Setting the minimum direct gap of MoS2 (P6_3/mmc) by varying the number of layers

We determine the number of layers at which MoS2 (P6_3/mmc) has a minimum direct gap of 1.819 eV. The tolerance is 0.004 eV. Calculations use LDA as implemented in SIESTA 5.4.2. Calculations are available only at 1, 2, 3 and 5 layers.

At 3 layers, the first calculation yields 1.794 eV. The first value is too low. To learn which way to move, we run at 5 layers. This gives 1.779 eV.

The step moved the value away from the target. A run at 2 layers, on the opposite side, returns 1.818 eV. It matches 1.819 eV within the tolerance. The search ends after three runs.